The aim is the pressure at which Al2GaSb2As (Imm2) has a change in volume per atom of −6.4 % (tolerance 0.3 %). Runs were done with PBEsol in VASP. Only 1.5, 3, 4.5 and 6 GPa can be run, and nothing in between.

The initial calculation at 1.5 GPa gives −2.4 %.

Result of the first run is too high, and it was taken at the outermost setting. The search therefore continues on the only side left, with 3 GPa, giving −4.6 %.

From a linear estimate the target lies at about 4.2 GPa, so next is 4.5 GPa, the closest available. It gives −6.5 %.

That is within the tolerance of the target, so the search stops here after three runs.